Among 9 crystals that contain tin, we want one whose effective electron mass comes to 0.593 mₑ, within 0.007 mₑ. The calculations use r2SCAN in VASP 6.6.1, one candidate at a time. Before we start, it helps to look at the band gap of each candidate. These values come from earlier calculations:

```
candidate,structure,band gap (eV)
HfSnS4,I2_12_12_1,0.87
BaMgSn2O6,P4/mmm,2.06
Ba4Zr3SnO12,P4/mmm,3.47
HfSiGeSnO8,Cmmm,2.70
Cd4SiSnO8,F-43m,1.15
SnPb2Se2S,I4mm,0.31
ZnCdCu4Sn2S8,C2,0.39
Si2GeSnO8,Cmm2,3.29
Cs4SnPb3Br12,Im-3m,1.61
```

Earlier results tell us something useful about crystals that contain tin: when the band gap is larger, the effective electron mass is mostly larger as well. This guides which candidate we pick. Our first candidate, Cs4SnPb3Br12, gives 0.208 mₑ. We are below the target, which points to a larger band gap. The next candidate is Ba4Zr3SnO12, with a band gap of 3.47 eV, and it gives 0.594 mₑ. So the answer is Ba4Zr3SnO12, with a value of 0.594 mₑ. That took two runs in all.